### A target maximum zone-centre phonon frequency without LO shift among crystals that contain germanium

Which of 14 crystals that contain germanium has a maximum zone-centre phonon frequency without LO shift of 295.0 cm⁻¹, within 20.0 cm⁻¹? To find out, we calculate the maximum zone-centre phonon frequency without LO shift with GFN1-xTB in tblite for one candidate after another. Earlier calculations provide the volume per atom for all candidates. They are collected here.

```
candidate   structure  volume per atom (Å³)
Si3GeSn2         Imm2                  25.5
Si3Ge             R3m                  22.5
SiGe4Sn3         P3m1                  27.0
Ge7C             Amm2                  22.4
Ge7Pb            P3m1                  26.2
Si4Ge7Sn3         R3m                  25.1
Si8Ge3Sn         P3m1                  23.3
Si4Ge7Sn           Cm                  24.1
Si4GeC5         I-4m2                  11.5
Si4Ge5Sn          I-4                  23.8
Si3Ge7             Cm                  23.6
Si3Ge13          P3m1                  23.9
Si3Ge2PbC2       Pmm2                  18.8
Si3Ge2PbC2       Cmm2                  17.3
```

The choice is guided by what earlier results show for crystals that contain germanium: where the volume per atom is larger, the maximum zone-centre phonon frequency without LO shift is mostly lower.

For the first candidate, Si3Ge2PbC2 (Pmm2), the maximum zone-centre phonon frequency without LO shift comes out as 831.9 cm⁻¹.

The result lies above the target, so the search moves to a larger volume per atom. SiGe4Sn3, at 27.0 Å³, gives 286.3 cm⁻¹.

This is the crystal we were looking for, and the search ends here.